# Which of the crystals that contain phosphorus has the wanted isotopically pure lattice thermal conductivity at 300 K

We are looking for an isotopically pure lattice thermal conductivity at 300 K of 23.5 W/(m K), within 2.0 W/(m K), among 12 crystals that contain phosphorus. The isotopically pure lattice thermal conductivity at 300 K is calculated for one crystal at a time, with PBEsol in VASP. For each candidate, the Debye temperature is known from earlier calculations and is shown in the table.

```
candidate  structure  elastic Debye temperature (K)
GaAlP2         I-42d                         471.91
In2BP3         I-4m2                         361.33
AlInSbP         Pmm2                         281.79
AgSi2P3         Imm2                         413.94
In2AsP         I-42d                         262.92
In3P2N         I-4m2                         302.08
InP         P4_2/mnm                         242.00
GaAlP2          P3m1                         465.87
Al4Sb2AsP      I-42m                         341.22
Al3Sb2P         Imm2                         331.06
B4P3N          P-43m                        1167.74
In4BiP3        P-43m                         231.89
```

For crystals that contain phosphorus, earlier results show the Debye temperature and the isotopically pure lattice thermal conductivity at 300 K mostly rising together, so a higher Debye temperature suggests a higher isotopically pure lattice thermal conductivity at 300 K. That guides our choice. As a first try we take B4P3N. The calculated isotopically pure lattice thermal conductivity at 300 K is 180.1 W/(m K). Too high a result points to a lower Debye temperature, and In3P2N, at 302.08 K, is calculated next, yielding 23.4 W/(m K). So this crystal is the one we were looking for.